Adjusting the biaxial strain in the (11-20) plane to set the density of MnMoN2 (P-6m2)

We want to find the biaxial strain in the (11-20) plane at which MnMoN2 (P-6m2) has a density of 7.777 g/cm³, give or take 0.020 g/cm³. The runs use SevenNet-l3i5 in SevenNet. Keep in mind that calculations can be run only at -1, 0, +1 and +2 %, so the answer has to be one of these settings.

At 0 %, the first calculation gives 7.833 g/cm³.

The result so far is too high, and stretching a crystal usually lowers its density. On that basis the search continues with +1 %, which returns 7.741 g/cm³. This search finds no suitable setting. The results for 0 % and +1 % lie on opposite sides of 7.777 g/cm³, and neither is within the tolerance. The nearer is +1 %, at 7.741 g/cm³. If the result changes linearly between them, the target corresponds to about +0.6 %.